Setting the biaxial strain in the (001) plane to reach a chosen in-plane stress in AgBi2S3Cl (P2_1/m)

We want to find the biaxial strain in the (001) plane at which the in-plane stress of AgBi2S3Cl (P2_1/m) reaches −0.7 GPa, within 0.1 GPa. We answer this with calculations using PBEsol in GPAW. Only the following settings are possible for the runs: -2, -1, +1 and +2 %.

At +1 %, the first run gives 0.6 GPa. The result was too high, so the setting had to change. From physics, more stretching needs more tensile stress. This points to −2 %, which gave −1.5 GPa. From the last two runs, a straight line puts the target near −0.9 %. We use −1 %, which is nearest. This gives −0.7 GPa. This is within the tolerance of the target, so the search ends.

Table of all runs, in the order they were carried out:

| strain (%) | in-plane stress (GPa) |
|---|---|
| 1 | 0.6 |
| −2 | −1.5 |
| −1 | −0.7 |